At what share of Sb replaced by P does the lattice parameter c of GaInSb2 (P-4m2) reach 5.7809 Å, within 0.0300 Å? Calculations with PBEsol in VASP answer the question. The calculations could be run only at 0, 25, 50, 75 and 100 %.

We start at 0 %. The result is 6.3491 Å.

The first result, from an end of the range, was too high. All remaining settings lie on one side of it. The next choice is 25 %. That run returns 6.1678 Å.

A straight line through the last two runs reaches the target at about 78 %. The nearest available setting is 75 %, which gives 5.8337 Å.

The change went the right way without arriving. So the next run moves on to 100 %. It returns 5.6906 Å.

Here the search comes up empty. The target of 5.7809 Å falls between the results of the neighbouring settings 75 % and 100 %. Neither one is close enough. 75 % comes nearest, with 5.8337 Å. Interpolating in a straight line suggests the target would be reached at about 84 %.

The table that follows sums up the runs, from first to last.

| share replaced (%) | c (Å) |
|---|---|
| 0 | 6.3491 |
| 25 | 6.1678 |
| 75 | 5.8337 |
| 100 | 5.6906 |